Control of the minimum direct gap of C (Ia-3) through the biaxial strain in the (110) plane

This section determines the biaxial strain in the (110) plane at which C (Ia-3) has a minimum direct gap of 2.046 eV, to within 0.020 eV, using PBEsol calculations in VASP. I could run the calculations only at the following settings: -2.4, -1.2, 0, +1.2 and +2.4 %.

My first calculation was made at 0 % and gave 2.283 eV.

The value was too high. Since one run alone does not indicate the direction, a second run followed at +2.4 %, giving 2.344 eV.

Reversing direction, I calculated at −2.4 % and obtained 2.041 eV.

With this value inside the tolerance, I ended the search, having made three runs.

Interpolating between the runs, exactly 2.046 eV would be reached at about −2.35 %.

All of the calculations discussed above are summarised in the following table in order of execution.

| strain (%) | minimum direct gap (eV) |
|---|---|
| 0 | 2.283 |
| 2.4 | 2.344 |
| −2.4 | 2.041 |